# Finding the biaxial strain in the (001) plane that gives FeCoB (Ima2) a chosen mean nearest-neighbour distance

We want the biaxial strain in the (001) plane at which FeCoB (Ima2) has a mean nearest-neighbour distance of 2.1046 Å. A deviation of up to 0.0020 Å is acceptable. The calculations use MACE-MPA-0 in MACE. Runs are available only at -1.5, 0, +1.5 and +3 %.

The search starts at 0 %, which gives 2.1234 Å. So far the value is too high. We know that stretching a crystal usually moves its atoms apart. The search therefore moves to -1.5 %. The result is 2.1058 Å. That result is close enough to the target of 2.1046 Å. The search stops here.